Calculations with LDA in CP2K 2026.2 are used to find the biaxial strain in the (001) plane at which the volume per atom of TiGa3 (I4/mmm) matches 15.044 Å³, with a tolerance of 0.020 Å³. Runs were possible at -0.5, 0, +0.5 and +1 % only, and the discussion below is confined to these settings.

The first calculation, at −0.5 %, gives 14.720 Å³. At +0.5 %, the calculation gives 14.940 Å³. This setting was selected because the preceding value was too low and because stretching a crystal usually gives it more volume.

A straight line through the last two results reaches the target at about +0.97 %. The nearest available setting is +1 %, which gives 15.050 Å³. As this value is within the tolerance of the target, the search is concluded, having required three runs in total.